### Searching crystals of three elements for a target heat capacity at 300 K

Among 9 crystals of three elements, we look for one with a heat capacity at 300 K of 25.10 J/(K·mol of atoms) within 0.20 J/(K·mol of atoms), calculating the heat capacity at 300 K with PET-OMAD-S in UPET for one candidate at a time. Each candidate comes with a known mean atomic mass, collected in the table below.

| candidate | structure | mean atomic mass (u) |
|---|---|---|
| HfTaB4 | Pmmm | 67.1 |
| In2SbP | P3m1 | 95.6 |
| AlIn2As3 | I-4m2 | 80.2 |
| Mg2AgRh | Heusler | 64.8 |
| YAlAg2 | Heusler | 82.9 |
| MoPbO4 | I4_1/a | 61.2 |
| YInAg2 | Heusler | 104.9 |
| LuRu2Sn | Heusler | 124.0 |
| ZrPtSi | Pnma | 104.8 |

Earlier results establish a rule that holds for crystals of three elements: the mean atomic mass and the heat capacity at 300 K mostly rise together. This rule steers the search.

We calculate In2SbP first and obtain 23.64 J/(K·mol of atoms). The value falls short of the target, so we move to YInAg2, whose mean atomic mass of 104.9 u is higher. It gives 25.25 J/(K·mol of atoms). This gives 25.25 J/(K·mol of atoms) for YInAg2, close enough to 25.10 J/(K·mol of atoms), and two runs complete the search.